The question is at which pressure the density of ZrNi2 (cubic Laves) reaches 8.944 g/cm³, within 0.020 g/cm³. Calculations with EAM in LAMMPS 22 Jul 2025 answer it. Only the settings 0, 1.5, 3 and 6 GPa are available for runs.

A first calculation at 3 GPa yields 8.778 g/cm³. The result up to now is too low. The relevant fact is that pressure raises the density. This points toward 6 GPa. At 6 GPa the value is 8.935 g/cm³. The tolerance is met. The search is complete after two runs.